At which biaxial strain in the (0001) plane does the minimum direct gap of HgPbTe2 (R3m) reach 1.13 eV, to within 0.02 eV? Calculations with HSE06@PBE in GPAW can answer that. Structural relaxation was done beforehand, with r2SCAN+D3(BJ). The calculations can only be run at a fixed set of settings: 0, +1.2, +2.4 and +3.6 %.

To begin with, a calculation at 0 % yields 1.20 eV. With the first run at a limit of the range and its value too high, the remaining candidates all lie on one side. Trying +1.2 % next gives 1.13 eV. That meets the target within the tolerance, so no further runs are needed.